This section searches for the strain along [100] under uniaxial stress that gives FeCoB2 (I-4m2) a volume per atom of 7.68 Å³, within 0.01 Å³, using PBEsol in VASP. In this workflow the setting can take the values -1, 0, +1 and +2 % and nothing in between.

Our first setting is 0 %. The result is 7.71 Å³.

So far the result is too high, and stretching a crystal usually gives it more volume. The search therefore moves to −1 %, on the side that corrects this, and obtains 7.68 Å³.

That is close enough to 7.68 Å³ to fall within the tolerance, and the search stops after two runs.